Which biaxial strain in the (001) plane gives Au (fcc) a Fermi velocity of 13.230 ×10⁵ m/s? The tolerance is 0.009 ×10⁵ m/s. Runs with WC in FLEUR settle this. These calculations start from structures relaxed with PBE. Each run must use one of the settings 0, +1.5, +3 and +4.5 %.

Run one is at 0 %. It gives 13.138 ×10⁵ m/s. The first setting tried was the outermost one available. The value it produced was too low. Only one direction is left open. The next run uses +1.5 % and returns 13.173 ×10⁵ m/s. A straight line through the last two runs reaches the target at about +3.9 %. The nearest available setting is +4.5 %. It gives 13.316 ×10⁵ m/s. A linear estimate from the last two runs puts the target near +2.7 %. The run is made at +3 %, the closest setting. The result is 13.233 ×10⁵ m/s. The result matches the target of 13.230 ×10⁵ m/s within the tolerance. The search stops after four runs.